## Which of the crystals that contain carbon has the wanted effective hole mass?

The task is to find, among 9 crystals that contain carbon, a crystal whose effective hole mass is 2.8 mₑ to within 0.1 mₑ. I run LDA calculations in VASP for one candidate after another. All structures come from an earlier relaxation with PBEsol.

The following table lists the minimum direct gap for every candidate, as known from earlier calculations.

```
candidate        minimum direct gap (eV)
ZrSiC2 (R3m)                        0.95
Na3AlSeC (Ima2)                     0.90
Hf2CO6 (C2)                         4.03
VAlC2 (R3m)                         1.43
SnC2O6 (C2)                         3.21
ZnSiCS (R3m)                        1.96
SiSnC2 (P6_3mc)                     2.42
Si2CO6 (C2)                         6.25
SiGe2CN4O2 (P1)                     3.86
```

Among crystals that contain carbon, a larger minimum direct gap mostly goes with a larger effective hole mass, as earlier results show. This tells me which candidate to try.

For SiGe2CN4O2, the first crystal I calculate, the result is 1.6 mₑ. Since the value is too low, I choose a crystal with a larger minimum direct gap, namely Si2CO6 at 6.25 eV. Its result is 2.7 mₑ. This candidate is the one I wanted, found after two runs.